The aim is to find the pressure at which the effective electron mass of Ga2B2AsN3 (Pmm2) reaches 0.30 mₑ, to within 0.01 mₑ. This is answered with rVV10 calculations in the unnamed code. The available runs are restricted to 0, 1, 2, 3 and 4 GPa.

A first calculation at 0 GPa returns 0.35 mₑ.

The first run was made at one end of the range of settings, and its value came out too high. Only settings on one side of it therefore remain, so 1 GPa was run next, giving 0.30 mₑ. The result is within tolerance, which concludes the search.